Finding a crystal with a chosen lattice parameter a among crystals of space group Fd-3m that contain oxygen

Which of 11 crystals of space group Fd-3m that contain oxygen had a lattice parameter a of 9.751 Å, within 0.080 Å? To find out, we calculated the lattice parameter a of one candidate at a time, using SevenNet-0 in SevenNet. The mean atomic mass of each candidate was known beforehand and is listed below.

```
candidate  mean atomic mass (u)
Pb2Sb2O7                     70
Pb2P2O7                      53
Y2Zr2O7                      43
Y2Si2O7                      31
Fe3O4                        33
Hf2Sb2O7                     65
Y2Hf2O7                      59
Y2Ti2O7                      35
CuO2                         32
Os2As2O7                     58
Zn3O4                        37
```

From earlier results we knew that, for crystals of space group Fd-3m that contain oxygen, the lattice parameter a mostly rose with the mean atomic mass. So when we needed a larger lattice parameter a, we looked at candidates with a higher mean atomic mass.

The first candidate was Pb2P2O7, and its lattice parameter a came out as 10.080 Å. We were above the target. Following the rule of thumb, we tried Y2Zr2O7, whose mean atomic mass of 43 u is lower. The result was 10.603 Å. Here the rule of thumb failed: the result for Y2Zr2O7 was further from the target than before. Other things besides the mean atomic mass played a part, so we went on. Since the value was too high, the next candidate needed a lower mean atomic mass. We took Y2Si2O7 (31 u), which gave 9.700 Å. This crystal met the target of 9.751 Å within the tolerance, so we stopped.